The question is which of 8 sheets that contain iodine has an energy above the bulk of 0.589 J/m², within 0.007 J/m². To answer it, the energy above the bulk is calculated with PBE+D3(BJ) in CP2K 2026.2, one candidate after the other. Below, the mean nearest-neighbour distance of each candidate is given as found in earlier calculations.

```
candidate          form  mean nearest-neighbour distance (Å)
LaIO       single layer                                2.764
CdI2           3 layers                                3.018
MgI2       single layer                                2.949
LiIO4          4 layers                                1.891
ZnAl2P2I2      2 layers                                2.416
HgI2           5 layers                                2.855
AsI3       single layer                                2.884
SnPbI4         3 layers                                3.224
```

The choice here is guided by earlier results for sheets that contain iodine: a larger mean nearest-neighbour distance mostly comes with a lower energy above the bulk.

The search begins with AsI3. Its energy above the bulk is 0.202 J/m². To bring the value up, the search moves to a smaller mean nearest-neighbour distance. With 1.891 Å, LiIO4 is chosen, and it gives 0.589 J/m². This crystal is the one that was looked for, and the search ends here.